At which biaxial strain in the (001) plane does BaS2 (C2/c) have a band gap of 1.687 eV? A deviation of up to 0.007 eV is accepted. The search uses revPBE+D3(BJ) calculations run in GPAW. Each crystal structure was first relaxed with PBEsol. The present values were calculated afterwards. Runs are possible only at the following settings: 0, +1, +2 and +3 %.

The first setting is +2 %. It yields 1.654 eV. The result lies below the target. The direction of change is not yet known. A second run follows at 0 %. It gives 1.556 eV.

A straight line through the last two runs reaches the target at about +2.7 %. The nearest available setting is +3 %. It gives 1.691 eV. This matches the target of 1.687 eV closely enough. The search ends.

All runs from this protocol are collected in the following table. They appear in the order of execution.

```
strain (%),band gap (eV)
2,1.654
0,1.556
3,1.691
```